# Screening of crystals that contain hafnium for a target effective electron mass

The objective was an effective electron mass of 0.455 mₑ, within 0.030 mₑ, from one of 9 crystals that contain hafnium. Candidates were calculated one after another in SIESTA 5.4.2 with vdW-DF-cx. The geometries used were taken from prior relaxations with PBEsol. From earlier calculations, the band gap was available for every candidate:

| candidate | band gap (eV) |
|---|---|
| Ba2SrHf3O9 (Pmm2) | 3.570 |
| HfSi2SnO8 (Pm) | 2.193 |
| HfO2 (P2_1/c) | 3.939 |
| HfGeO4 (Cmmm) | 1.519 |
| Hf3Si3N8 (R3) | 2.719 |
| KLaHf2O6 (Pmm2) | 3.518 |
| Hf3N2O3 (Cmcm) | 3.248 |
| KLaHf2O6 (Amm2) | 3.487 |
| Hf3Si2Ge2SnO16 (Pmm2) | 1.642 |

Among crystals that contain hafnium, earlier data showed band gap and effective electron mass mostly rising together: a larger band gap usually meant a larger effective electron mass. Candidates were picked accordingly.

1. The search started with HfO2, which gave 1.253 mₑ.
2. Too high. The next candidate, Hf3Si2Ge2SnO16, had a smaller band gap (1.642 eV) and gave 0.385 mₑ.
3. Since the value fell short of the target, HfSi2SnO8 was chosen for its larger band gap of 2.193 eV. The result was 0.464 mₑ.

The result met the target of 0.455 mₑ within the tolerance, so this was the crystal being sought.